This entry determines the pressure at which InAlN2 (P-6m2) attains a density of 5.724 g/cm³, within a tolerance of 0.020 g/cm³. The calculations use SCAN and were run in VASP. Only the settings 0, 4, 8 and 16 GPa are accessible to calculation.

The initial run is made at 0 GPa. It gives 5.613 g/cm³.
The value obtained so far is too low. Since pressure raises the density, the next run is made at 4 GPa, which gives 5.735 g/cm³.
This value lies within the tolerance, so no further runs are needed.